Target: a band gap of 3.3 eV, within 0.2 eV. Candidates: 11 crystals that contain platinum. Method: G0W0@PBE in VASP 6.6.1, one candidate per run. Before these calculations, all structures had been relaxed with PBEsol. The mean atomic mass of every candidate is already known and is listed below.

| candidate | mean atomic mass (u) |
|---|---|
| K2PtCl6 (Fm-3m) | 54 |
| Li2PtH4 (I4/mmm) | 30 |
| LaPtSb (half-Heusler) | 152 |
| Rb2PtH6 (Fm-3m) | 41 |
| ZrPtSi (half-Heusler) | 105 |
| TiPtSn (half-Heusler) | 121 |
| Cs2Pt3Se2S2 (Fmm2) | 119 |
| ZnPtF6 (R-3) | 47 |
| HgPtF6 (R-3m) | 64 |
| CsRbPtCl6 (F-43m) | 70 |
| K2PtC2 (P-3m1) | 59 |

Previous results on crystals that contain platinum indicate that the band gap is mostly smaller when the mean atomic mass is higher. This trend directs the search.

The calculation for K2PtC2 comes first and yields 1.3 eV.

Too low. A crystal with a lower mean atomic mass is chosen, Li2PtH4 (30 u), and gives 3.3 eV.

This crystal is the one sought, and the search stops after two runs.